The task is to find the pressure that brings the density of MgH2 (rutile) to 1.767 g/cm³, within 0.020 g/cm³. Each run is a PBE calculation in ABINIT. Only the settings 0, 4, 8 and 16 GPa are open to us.

First run: at 4 GPa, the result is 1.527 g/cm³.

So far the value is too low. We know that pressure raises the density. The search therefore moves to 16 GPa. The result is 1.774 g/cm³. This meets the target within the tolerance. The search took two runs.